### Tuning GaP (zinc blende) to a chosen shear modulus by varying the share of P replaced by As

Our aim is a shear modulus of 53.22 GPa for GaP (zinc blende), within 0.50 GPa. The setting to vary is the share of P replaced by As, and each run is a PBEsol calculation in VASP. Runs can be done at 0, 25, 50, 75 and 100 %, but not at any setting in between or beyond.

The search begins at 50 %, with a result of 48.09 GPa. We are below the target, and with only one run we cannot say which way to go. Trying 0 % gives 53.17 GPa. This lies within the tolerance, and we stop here after two runs.